This part searches for a value of the pressure that brings the band gap of AlB3N4 (P-6m2) to 2.230 eV. Results within 0.010 eV count as a match. The method is PBEsol+D3, and the program is PySCF. The crystal structures had been relaxed with PBE+D3(BJ) before these calculations. The set of possible settings is 0, 0.5, 1 and 1.5 GPa, and no others can be run.

I started at 1 GPa. This gives 2.156 eV. This value is too low. One run does not show which way to go. So a second run is made at 1.5 GPa. It gives 2.093 eV. Following a straight line through the last two points, the target lies near 0.41 GPa. The next run is therefore at 0.5 GPa. It gives 2.228 eV. This is within the tolerance. The search is complete.